The target is a mean nearest-neighbour distance of 1.7094 Å for Si2N2O (Cmc2_1), within 0.0060 Å. We calculate with MACE-MPA-0 in MACE to locate the share of Si replaced by Ge that gives it. Runs are available at 0, 25, 50, 75 and 100 % and at no other setting.

At 0 %, the first calculation yields 1.6767 Å. With the first run at an end setting already too low, the search continues in the one direction left open. It tries 50 % and obtains 1.7061 Å. The result lies within the tolerance, which ends the search after two runs.